For WSi2 (I4/mmm), find the pressure at which the maximum zone-centre phonon frequency without LO shift comes to 457 cm⁻¹ within 1 cm⁻¹. Each run is a calculation with PBEsol in VASP 6.6.1. Runs can be done only at 0, 2.5, 5 and 10 GPa.

Starting at 0 GPa, the result is 445 cm⁻¹.

Result of the first run: too low, at an extreme setting. That leaves the settings on one side only. Next: 5 GPa, which gives 456 cm⁻¹.

The search therefore ends here, after two runs, with a result close enough to 457 cm⁻¹.